Selecting one of the crystals of four elements by its refractive index

Calculations with LDA in VASP 6.6.1 search 12 crystals of four elements for a refractive index of 3.1, within 0.1. One candidate is calculated at a time. Structure relaxation was done earlier, with r2SCAN.

For each candidate, the band gap was calculated earlier. These values appear below.

| candidate | structure | band gap (eV) |
|---|---|---|
| Ca2TaAlO6 | Fm-3m | 3.49 |
| K2TaSbO6 | Fm-3m | 2.65 |
| Mg2ZnC3N6 | C2/m | 2.84 |
| Ba2TaBiO6 | C2/m | 2.39 |
| Sr2TaAlO6 | Fm-3m | 3.55 |
| Mg2TaAlO6 | Fm-3m | 1.56 |
| MgCdSi2P4 | I-4 | 1.36 |
| CaGaAsO | P6_3mc | 1.50 |
| SrCaTi2O6 | R3 | 3.53 |
| HfZnGa2N4 | I-42m | 2.20 |
| Sr2CdSe2F2 | P-4m2 | 1.68 |
| Mg2GeSnP4 | I-4 | 1.40 |

The search was guided by earlier results for crystals of four elements. In these, the refractive index is mostly lower where the band gap is larger.

The search begins with Sr2TaAlO6, which gives 2.1. This lies below the target. A smaller band gap is needed. CaGaAsO has 1.50 eV and gives 2.9. The result is too low. The next crystal, MgCdSi2P4, has a smaller band gap of 1.36 eV. It yields 3.2. This crystal is the one sought. The search needed three runs in total.